At which biaxial strain in the (001) plane does the mean nearest-neighbour distance of Fe2Co3Pt3 (P-4m2) reach 2.5563 Å, within 0.0008 Å? We answer this with AM05 calculations in VASP. Only the settings -1.6, -0.8, 0, +0.8 and +1.6 % are available for runs.

Start with +0.8 %: the result is 2.5682 Å. The value is too high. Since stretching a crystal usually moves its atoms apart, the next setting to try is -0.8 %, which gives 2.5605 Å.

A linear estimate from the last two runs points to about -1.67 %, so we run at -1.6 %, the closest setting, and get 2.5565 Å. This is within the tolerance, so the search stops here.